The question is which of 10 point defects in crystals that contain nitrogen has a change in volume per atom of 5.87 %, within 0.20 %. I answer it by calculating the candidates one after another with PBE in the unnamed plane-wave code.

I start from earlier calculations, which give the distance to the site's neighbours for every candidate:

| candidate | crystal structure | defect | mean distance to neighbours (Å) |
|---|---|---|---|
| Al3BN4 | Cmc2_1 | Ge-doped, cell of 64 atoms | 1.894 |
| MoN | P6_3mc | Cl-doped, cell of 32 atoms | 2.412 |
| ZrHfCN | R3m | W-doped, cell of 28 atoms | 2.270 |
| Ta3CN2 | Amm2 | Hf-doped, cell of 36 atoms | 2.233 |
| Si3Ge3N8 | Pm | 8.33% Al | 1.840 |
| InN | wurtzite | 25% Pb | 2.313 |
| ScN | rock salt | 12.5% S | 2.411 |
| TaWN2 | Pmm2 | 8.33% C | 2.204 |
| ScAlGa2N4 | P-42m | Co-doped, cell of 32 atoms | 1.962 |
| WN | WC type | 12.5% Sb | 2.623 |

Earlier results for point defects in crystals that contain nitrogen show that those with a larger distance to the site's neighbours mostly have a larger change in volume per atom, and I used this to guide my choice. The first candidate is ScN with 12.5% S, with a change in volume per atom of 6.20 %. Above target, so the next candidate is InN with 25% Pb, with a smaller distance to the site's neighbours of 2.313 Å. It gives 5.97 %. This is the crystal I was looking for, so the search ends after two runs.